### C-axis phonon-limited resistivity at 300 K of crystals with the hcp structure and selection of a candidate

A crystal with a c-axis phonon-limited resistivity at 300 K of 39 μΩ cm, within a tolerance of 1 μΩ cm, is sought among 9 crystals with the hcp structure. Calculations are performed one crystal at a time, with r2SCAN in the unnamed code. Values of Drude plasma energy from earlier calculations are given for all candidates in the following table.

```
candidate  Drude plasma energy (eV)
Hf                            4.288
Zr                            4.043
Os                            8.616
Rh                            8.447
Ir                            9.445
Cu                            8.940
Ag                            9.254
Ru                            8.988
Au                            9.110
```

In earlier results for crystals with the hcp structure, the Drude plasma energy and the c-axis phonon-limited resistivity at 300 K mostly move in opposite directions: a higher Drude plasma energy goes with a lower c-axis phonon-limited resistivity at 300 K. This trend is used in selecting the next candidate.

A first calculation for Hf gave a c-axis phonon-limited resistivity at 300 K of 26 μΩ cm.

As the last result is too low, Zr, with a lower Drude plasma energy (4.043 eV), was calculated next and gave 38 μΩ cm.

This crystal reproduces 39 μΩ cm within the tolerance and is therefore the one that was looked for.